The question is at what biaxial strain in the (100) plane the band gap of GeS (Pnma) equals 1.769 eV, give or take 0.004 eV. Each run is a G0W0@PBE calculation in VASP 6.6.1. Before the calculations, each structure was relaxed with rev-vdW-DF2. Calculations can be done at 0, +1, +2 and +3 % and at no other setting.

A first run at 0 % comes out at 1.467 eV.
Too low on the first run, at the edge of the range. Only one direction is left to search. With +2 %, the result is 1.768 eV.
Good enough. The search is finished.